Share of Ge replaced by Si needed for a chosen Debye temperature in Mg2Ge (antifluorite)

The aim here is to find the share of Ge replaced by Si at which Mg2Ge (antifluorite) has a Debye temperature of 512 K, to within 7 K. The runs were done with PET-MAD-S 1.6 in UPET. Bear in mind that we can only look at 0, 25, 50, 75 and 100 %, since those are the settings for which runs can be done here.

Starting from 100 %, the first result is 588 K. The first run sat at one end of the available settings and its value came out too high. That leaves only the settings on one side, so the next run uses 75 %, which gives 546 K. A straight-line estimate through the last two runs lands at about 55 %. Since 50 % is the nearest available setting, that was run next, giving 509 K. That meets the target within the tolerance, which ends the search after three runs.

The table below lists every run described above, in the order in which they were made.

| share replaced (%) | elastic Debye temperature (K) |
|---|---|
| 100 | 588 |
| 75 | 546 |
| 50 | 509 |